**Search among crystals that contain sulfur for a given band gap**

The task is to find, among 10 crystals that contain sulfur, one with a band gap of 1.33 eV within 0.10 eV. Candidates are calculated one by one with G0W0@PBE in ABINIT. All structures come from an earlier relaxation with r2SCAN+D3(BJ). For each candidate, the mean atomic mass is already available:

<table>
<tr><th>candidate</th><th>structure</th><th>mean atomic mass (u)</th></tr>
<tr><td>WTeS</td><td>P6_3mc</td><td>114</td></tr>
<tr><td>AlPS4</td><td>I222</td><td>31</td></tr>
<tr><td>HfTiS4</td><td>P3m1</td><td>59</td></tr>
<tr><td>W2Te2SeS</td><td>P3m1</td><td>122</td></tr>
<tr><td>Li2S</td><td>rutile</td><td>15</td></tr>
<tr><td>Mo2TeSeS2</td><td>P3m1</td><td>77</td></tr>
<tr><td>H2S</td><td>P4_2nm</td><td>11</td></tr>
<tr><td>HfSnS4</td><td>P3m1</td><td>71</td></tr>
<tr><td>HgS</td><td>P3_221</td><td>116</td></tr>
<tr><td>HfSnSe2S2</td><td>P-3m1</td><td>87</td></tr>
</table>

The search is guided by a trend seen in earlier results for crystals that contain sulfur: where the mean atomic mass is higher, the band gap is mostly smaller.

The calculation for WTeS comes first and yields 0.96 eV. The result is too low. A crystal with a lower mean atomic mass follows, HfSnSe2S2 at 87 u, and gives 0.79 eV. For HfSnSe2S2, the result moved the wrong way. The mean atomic mass is therefore not the only guide. Since the value lies below the target, Mo2TeSeS2 is chosen next for its lower mean atomic mass of 77 u. It yields 0.95 eV. The last two results, joined by a straight line, call for a mean atomic mass near 53 u. Among those left, HfTiS4 (59 u) is closest. It gives 1.26 eV. This is the crystal that was looked for, and the search stops here.